To find which of 10 crystals of three elements reaches a minimum direct gap of 3.158 eV (within 0.080 eV), I ran MS1 in VASP on one candidate after another. I took the crystal structures from an earlier relaxation with HSE06 and did not relax them again. I started from the mean atomic mass, which is known for all candidates:

| candidate | mean atomic mass (u) |
|---|---|
| Sc5GaN6 (C2/m) | 31.55 |
| Mg2V2O7 (C2/m) | 23.86 |
| LaCuO2 (R-3m) | 58.61 |
| Sc2GeTe4 (I-4m2) | 96.13 |
| Al2AsP (Pmn2_1) | 39.96 |
| Mg3Hg2Se5 (I-4m2) | 86.90 |
| SiGe6O8 (F-43m) | 39.46 |
| SiPb6O8 (F-43m) | 93.29 |
| LaTaO4 (Pbca) | 63.98 |
| SiSn6O8 (F-43m) | 57.89 |

I chose the next candidate using a trend from earlier results: for crystals of three elements, a higher mean atomic mass mostly means a smaller minimum direct gap.

The first run, on LaCuO2, gives 2.928 eV. The value is too low, so SiSn6O8 is tried next for its lower mean atomic mass of 57.89 u. It gives 1.904 eV. That result for SiSn6O8 goes against the trend, so the mean atomic mass alone doesn't decide it. I continued from this point. To bring the value up, Mg2V2O7 is chosen for its lower mean atomic mass (23.86 u). Result: 3.209 eV. That matches 3.158 eV, so this is the crystal I was after, found in three runs.